Which strain along [11-20] under uniaxial stress gives GaBAsN (P-6m2) a maximum zone-centre phonon frequency without LO shift of 927.9 cm⁻¹, within 2.0 cm⁻¹? Runs with PBE+D3(BJ) in VASP are used to find it. Runs are available only at -1, 0, +1 and +2 %.

Run one is at 0 % and gives 915.6 cm⁻¹. This is too low. One run does not show which way to go, so a second run is made at +1 %. It gives 906.1 cm⁻¹. From a straight line through the last two runs, the target lies at about −1.3 %. At −1 %, the nearest setting, the result is 927.5 cm⁻¹. No further runs are needed. The tolerance is met.